Search among 14 crystals that contain magnesium for one with a formation energy of −1.28 eV/atom, with a tolerance of 0.10 eV/atom. The formation energy of each candidate is calculated in turn, with PBEsol in VASP 6.6.1.

Volumes per atom for each candidate, from earlier calculations:

| candidate | structure | volume per atom (Å³) |
|---|---|---|
| MgZnSiO4 | I2_12_12_1 | 11.3 |
| Mg2ZnCd2O5 | Cm | 13.4 |
| Mg3BiSb | C2/m | 26.7 |
| MgAl2GeN4 | I-4 | 11.1 |
| MgZn2CdSe3S | Cm | 23.9 |
| Mg4ReN4 | P-43m | 12.4 |
| MgZnCdO3 | C2/m | 10.8 |
| Y2Mg | R32 | 28.2 |
| Mg3NiSi2O8 | Pmc2_1 | 10.2 |
| LaMg2NbO6 | Fm-3m | 15.2 |
| MgHgSi2S6 | R3 | 18.5 |
| Mg2Zn3CdS6 | P3m1 | 21.2 |
| MgCu2O3 | Pmmn | 9.9 |
| MgCd3 | Cu3Au type | 20.6 |

Previous data on crystals that contain magnesium link a larger volume per atom to a higher formation energy in most cases, and that steers which candidate comes next.

First candidate: MgAl2GeN4, with a formation energy of −1.07 eV/atom. Above target, so the next pick is MgCu2O3, whose volume per atom, 9.9 Å³, is smaller. Result: −1.32 eV/atom. This is the crystal we were looking for, so the search stops here.